Which of the 9 films with (11-20) faces has a surface energy of 0.270 J/m², within 0.060 J/m²? To answer this, candidates were calculated one after another with PET-OMat-S in UPET 0.3.1.

The mean nearest-neighbour distance of each candidate, as obtained in earlier calculations, appears in the table below.

```
candidate         crystal structure    film  mean nearest-neighbour distance (Å)
FePd(11-20)                    R-3m   4.1 Å                                 2.53
AlIn2Sb3(11-20)                P3m1   4.5 Å                                 2.74
InTl(11-20)                    R-3m   8.7 Å                                 3.31
Ni2Pd(11-20)                  P-3m1   3.9 Å                                 2.41
InPdSn2(11-20)                P-3m1   8.9 Å                                 2.75
HfZnO3(11-20)                   R3c   5.3 Å                                 1.96
In2AsP(11-20)                   R3m  10.7 Å                                 2.59
Ge4SnTe4S(11-20)                R3m   4.2 Å                                 2.72
HfWN2(11-20)                  P-6m2   5.9 Å                                 2.08
```

Earlier data for films with (11-20) faces suggest that the mean nearest-neighbour distance and the surface energy vary in opposite directions: where the mean nearest-neighbour distance is larger, the surface energy is mostly lower. The choice of candidates followed this pattern.

The search started with In2AsP(11-20), yielding 0.495 J/m². The result lies above the target. The next candidate, AlIn2Sb3(11-20), has a larger mean nearest-neighbour distance (2.74 Å) and gave 0.334 J/m². Linear estimation from the two most recent results points to a mean nearest-neighbour distance of about 2.80 Å. Among the remaining crystals, InPdSn2(11-20), with 2.75 Å, is closest and gave 0.455 J/m². Against expectation, InPdSn2(11-20) took the value further from the target. The mean nearest-neighbour distance therefore does not determine the outcome on its own, and the search proceeded. With the result above the target, the search moved to InTl(11-20), whose mean nearest-neighbour distance is larger at 3.31 Å, and obtained 0.287 J/m². This crystal thus satisfies the target of 0.270 J/m² and concludes the search.